### Finding the pressure that gives Sc2AlInN4 (Imma) the wanted lattice parameter c

The question here is at which pressure the lattice parameter c of Sc2AlInN4 (Imma) reaches 6.2259 Å, within 0.0040 Å. We answer it with PBEsol calculations in VASP. Only a fixed set of settings is available for runs, namely 0, 3, 6 and 9 GPa.

The first run, at 0 GPa, gives 6.2848 Å. We know that pressure usually shortens the lattice parameters. With the current value too high, that points toward 3 GPa, which comes out at 6.2538 Å. From a straight line through the last two points, the target should be at roughly 5.7 GPa. At 6 GPa, the nearest setting, we get 6.2251 Å. With that, the result is inside the tolerance and no further runs are needed.

For reference, this is the full list of runs, oldest first:

```
pressure (GPa)   c (Å)
0               6.2848
3               6.2538
6               6.2251
```